Target: a distance to the site's neighbours of 2.5862 Å ± 0.0020 Å for Co3IrSi4 (R3). Parameter varied: share of Si replaced by Ge. Method: r2SCAN, VASP 6.6.1. Only the settings 0, 6.25, 12.5 and 25 % are available for the calculations.

First setting: 6.25 %. Result: 2.6218 Å. Above target, direction unknown. Second run at 0 %: 2.5869 Å. With this result inside the tolerance, the search is concluded.